Which of 15 crystals of two elements has a minimum direct gap of 1.19 eV, within 0.20 eV? I calculate the minimum direct gap candidate by candidate with LDA in ABINIT. I took the crystal structures from a previous relaxation with PBE.

I use the known mean atomic mass of each candidate, given in this table:

| candidate | mean atomic mass (u) |
|---|---|
| ZnO (wurtzite) | 40.69 |
| SnO2 (P4_2/nmc) | 50.24 |
| BeO (wurtzite) | 12.51 |
| Y2O3 (R-3c) | 45.16 |
| ZrO2 (Pca2_1) | 41.07 |
| AlN (P6_3/mmc) | 20.49 |
| ZnSe (wurtzite) | 72.18 |
| SiC (wurtzite) | 20.05 |
| Au2O3 (Fdd2) | 88.39 |
| WO3 (P4/nmm) | 57.96 |
| Ge3N4 (I-43d) | 39.13 |
| Ge3N4 (P6_3/m) | 39.13 |
| Si5Ge3 (Cmm2) | 44.79 |
| GaP (wurtzite) | 50.35 |
| ZnS (wurtzite) | 48.72 |

For crystals of two elements, earlier results show the mean atomic mass and the minimum direct gap mostly moving in opposite directions: a higher mean atomic mass, a smaller minimum direct gap. I choose the candidates with this in mind. The first candidate is Ge3N4 (P6_3/m), which gives 1.86 eV. Too high. The next candidate has a higher mean atomic mass: Y2O3 (45.16 u). The result is 4.45 eV. With Y2O3, the value moved away from the target. This shows that the mean atomic mass is not the only thing that counts. I continue. With the result above the target, I go to a higher mean atomic mass and calculate ZnSe (72.18 u). It gives 0.92 eV. Too low. The next candidate has a lower mean atomic mass: WO3 (57.96 u). The result is 0.51 eV. For WO3, the value went the wrong way, contrary to the rule of thumb, so the mean atomic mass does not decide everything. I go on. Since the result falls short of the target, I choose GaP, with a lower mean atomic mass of 50.35 u. It yields 1.12 eV. This crystal is the one I was looking for, so the search ends here.